The aim is to find which of 10 lead-doped crystals has a substitution energy of 0.4 eV, within 0.1 eV. The substitution energy is calculated for one candidate at a time with SevenNet-0 in SevenNet.

Earlier calculations provide the distance to the site's neighbours of all candidates. They are collected in the table below.

```
candidate  crystal structure                                                              defect  mean distance to neighbours (Å)
SrLaGaO4                I4mm                                          Pb-doped, cell of 35 atoms                             2.23
SnSe               rock salt                                          Pb-doped, cell of 32 atoms                             3.06
ScGa2InO6                 R3                                          Pb-doped, cell of 40 atoms                             2.32
Sc2InN3                P-3m1  Pb-doped, +3% biaxial strain in the (0001) plane, cell of 24 atoms                             2.44
GeSn                wurtzite                                          Pb-doped, cell of 36 atoms                             2.81
InCuSeS                 P3m1                                          Pb-doped, cell of 36 atoms                             2.90
In7As6P                   R3                                          Pb-doped, cell of 28 atoms                             2.82
LaAlO3                I4/mcm                                          Pb-doped, cell of 40 atoms                             2.14
ZnSe                wurtzite                                          Pb-doped, cell of 36 atoms                             2.83
MoSiGe                  I4mm                                          Pb-doped, cell of 27 atoms                             2.76
```

The candidates are lead-doped crystals. For such lead-doped crystals, earlier results link a larger distance to the site's neighbours with a lower substitution energy in most cases. The choice relies on this link.

1. The first calculation, for Pb-doped ZnSe, yields a substitution energy of 1.2 eV.
2. The value exceeds the target, so the search moves to a larger distance to the site's neighbours. Pb-doped InCuSeS, at 2.90 Å, gives 0.5 eV.

This crystal is the one that was looked for, and the search ends here.